**Searching crystals of three elements for a chosen longitudinal speed of sound**

Here the goal is a longitudinal speed of sound of 7.0 km/s, to within 0.2 km/s, and the candidates are 14 crystals of three elements. Using PET-OMat-S in UPET, we calculate them one at a time.

The mean nearest-neighbour distance of every candidate is known from previous calculations. Here they are:

| candidate | mean nearest-neighbour distance (Å) |
|---|---|
| Ga5Sb4P (R3m) | 2.593 |
| Ta6AlNi (Pm-3) | 2.632 |
| Ti3Ta3Al2 (R32) | 2.651 |
| HfTaB4 (Immm) | 2.022 |
| Hg3PbTe4 (Pm-3m) | 3.137 |
| CoNiRu2 (P-6m2) | 2.541 |
| HfWO5 (Pmc2_1) | 1.869 |
| ThAl8Cu4 (I4/mmm) | 2.648 |
| SnPb4Se5 (I4/mmm) | 3.070 |
| Hf4CdPt (C2/m) | 2.942 |
| Mg2SnO4 (Pbam) | 2.056 |
| Al2Si2O7 (Fd-3m) | 1.817 |
| MnCoP2 (Pmn2_1) | 2.233 |
| Co3Ru2Si10 (R-3m) | 2.349 |

Past results for crystals of three elements point the way, since a larger mean nearest-neighbour distance in these crystals has mostly come with a lower longitudinal speed of sound. First up is ThAl8Cu4, and its longitudinal speed of sound is 5.5 km/s. The result is below the target, so we turn to a crystal with a smaller mean nearest-neighbour distance, namely Co3Ru2Si10 (2.349 Å), which gives 6.5 km/s. On a straight line through the last two results, the target falls at a mean nearest-neighbour distance of about 2.200 Å. So we try MnCoP2, the closest one left at 2.233 Å, and get 7.0 km/s. That settles it: this crystal is the one we were after.